I looked for the share of Sn replaced by Ge at which SnO2 (Pbcn) has a band gap of 1.040 eV, allowing 0.030 eV either way, using rev-vdW-DF2 in CP2K. Please keep in mind that the runs are restricted to 0, 25, 50, 75 and 100 %.

The first run, at 50 %, gave 0.835 eV. The result is too low, but a single run cannot indicate the direction. A second run at 0 % gave 0.738 eV. The value moved the wrong way. Going instead to 100 %, on the opposite side, gave 1.301 eV. The target therefore lies between the results at 50 % and 100 %, so the next run was at 75 %, between the two. It gave 1.042 eV. As this is within the tolerance, no further runs were needed. The search took four runs in total.

I have collected all of these runs in the following table, in chronological order.

```
share replaced (%)  band gap (eV)
50                          0.835
0                           0.738
100                         1.301
75                          1.042
```